Setting the band gap of NaLiMn3O6 (C2) by varying the strain along [100] under uniaxial stress

Our question concerns NaLiMn3O6 (C2): which strain along [100] under uniaxial stress yields a band gap of 0.242 eV within 0.007 eV? We proceed by running PBEsol calculations in VASP. Calculations are available only at 0, +1, +2 and +3 %, so the answer has to be one of these settings.

At +3 %, the starting point, the result is 0.382 eV. Too high at the outermost setting: the remaining candidates all lie on one side. Moving to +2 %, we obtain 0.335 eV. Fitting a straight line to the last two runs puts the target at about 0.0 %. We take 0 %, as close as we can get, and find 0.240 eV. This lies within the tolerance, so 0.242 eV counts as reached after three runs in total.